**Crystals of three elements selected by their maximum zone-centre phonon frequency without LO shift**

The aim is to find, among 13 crystals of three elements, a crystal with a maximum zone-centre phonon frequency without LO shift of 941.5 cm⁻¹, allowing 30.0 cm⁻¹. Calculations with GFN1-xTB in tblite 0.8.0 are done for one candidate after another.

Earlier calculations provide the mean nearest-neighbour distance for all of the candidates, summarised in the table that follows.

```
candidate,structure,mean nearest-neighbour distance (Å)
In3BN4,P3m1,1.981
Ge4Sn3Pb,Amm2,2.655
Si4PbC5,Cm,1.945
HfW3Se8,P1,2.539
HfSi3C4,P3m1,1.955
CdAg6Cl8,Fm-3m,2.649
In7As3P4,Cm,2.590
Si7GeSn4,Pm,2.445
WSeS,P-3m1,2.453
IrRu3O8,Cmmm,1.908
B5P4N,R3m,1.859
Ag5AuCl6,R3,2.615
Ag3BrCl2,Immm,2.781
```

The choice of candidates is guided by earlier results for crystals of three elements, in which a larger mean nearest-neighbour distance usually came with a lower maximum zone-centre phonon frequency without LO shift.

A first calculation on In7As3P4 yields 342.6 cm⁻¹.

That falls short of the target, which points to a smaller mean nearest-neighbour distance. The next candidate is IrRu3O8 (1.908 Å), and it yields 562.3 cm⁻¹.

As the value is too low, the next candidate should have a smaller mean nearest-neighbour distance. For B5P4N, with 1.859 Å, the calculation gives 929.0 cm⁻¹.

Since this result falls within the tolerance, this is the crystal that was sought, found after three runs.